11 crystals of space group P-4m2 that contain platinum. Looking for a bulk modulus of 193.4 GPa (within 3.0 GPa). One calculation per candidate, EAM in LAMMPS 22 Jul 2025.

Mean nearest-neighbour distance of the candidates, from earlier calculations:

| candidate | mean nearest-neighbour distance (Å) |
|---|---|
| TaPt2W5 | 2.6276 |
| Fe3Co2Pt7 | 2.6264 |
| Co3Ni3Pt2 | 2.5424 |
| TiFeNi3Pt3 | 2.5571 |
| Fe4Ni7Pt5 | 2.5398 |
| Ta5Pt2W | 2.6747 |
| AlPtMo6 | 2.6014 |
| Cu7Ag2Pt3 | 2.5846 |
| FeCo3Ni3Pt | 2.4967 |
| Fe3Pd3Pt2 | 2.6324 |
| Co3Pt3Mo2 | 2.6634 |

Among crystals of space group P-4m2 that contain platinum, earlier results link a larger mean nearest-neighbour distance to a higher bulk modulus in most cases. The choice follows this.

Ta5Pt2W first. Result: 198.0 GPa. Over target, so smaller mean nearest-neighbour distance next. Candidate Co3Pt3Mo2, mean nearest-neighbour distance 2.6634 Å. Result: 209.0 GPa. Co3Pt3Mo2 does not follow the rule. Other factors besides mean nearest-neighbour distance matter. Going on. Over target, so smaller mean nearest-neighbour distance next. Candidate TaPt2W5, mean nearest-neighbour distance 2.6276 Å. Result: 270.6 GPa. Result for TaPt2W5 went the wrong way. Mean nearest-neighbour distance alone does not decide it. Continuing. Over target, so smaller mean nearest-neighbour distance next. Candidate FeCo3Ni3Pt, mean nearest-neighbour distance 2.4967 Å. Result: 178.6 GPa. This is below the target, so a crystal with a larger mean nearest-neighbour distance is next: Fe4Ni7Pt5, with 2.5398 Å. It gives 192.0 GPa. That matches the target of 193.4 GPa. This is the crystal we looked for.